# Which of the crystals that contain palladium has the wanted volume per atom?

The task is to find which of 13 crystals that contain palladium has a volume per atom of 21.903 Å³, within 0.300 Å³. The volume per atom is calculated one candidate at a time with PET-MAD-S 1.6 in UPET. What we did know from the start is the mean atomic mass of each crystal:

<table>
<tr><th>candidate</th><th>mean atomic mass (u)</th></tr>
<tr><td>TiPdSn (half-Heusler)</td><td>91.00</td></tr>
<tr><td>PdF2 (P4_2/mnm)</td><td>48.14</td></tr>
<tr><td>NiPdSiGe (Pmn2_1)</td><td>66.46</td></tr>
<tr><td>Ti3PdSi4 (Pm)</td><td>45.30</td></tr>
<tr><td>PdPtSi2 (Pmc2_1)</td><td>89.42</td></tr>
<tr><td>TiAlPdAs (Pmn2_1)</td><td>64.05</td></tr>
<tr><td>Pd2SiGe (P2_1)</td><td>78.39</td></tr>
<tr><td>La2Al3Ga3Pd4 (P6/mmm)</td><td>82.80</td></tr>
<tr><td>SrPd5 (P6/mmm)</td><td>103.29</td></tr>
<tr><td>Li2PdSb (F-43m)</td><td>60.52</td></tr>
<tr><td>NiPd2PtSi4 (Pm)</td><td>72.37</td></tr>
<tr><td>PdPtTe2 (R3m)</td><td>139.18</td></tr>
<tr><td>PdTe (NiAs type)</td><td>117.01</td></tr>
</table>

Earlier results for crystals that contain palladium show that those with a higher mean atomic mass mostly have a larger volume per atom. That gives a sensible way to choose which candidate to try.

1. Starting with PdPtSi2, the calculated volume per atom is 14.935 Å³.
2. Too low, so the next choice is a crystal whose mean atomic mass is higher. That is PdPtTe2, at 139.18 u, and it comes out at 23.633 Å³.
3. That is too high, so the next candidate should have a lower mean atomic mass: PdTe, with a mean atomic mass of 117.01 u. It gives 21.899 Å³.

This crystal is the answer, since its result is within the tolerance of the target.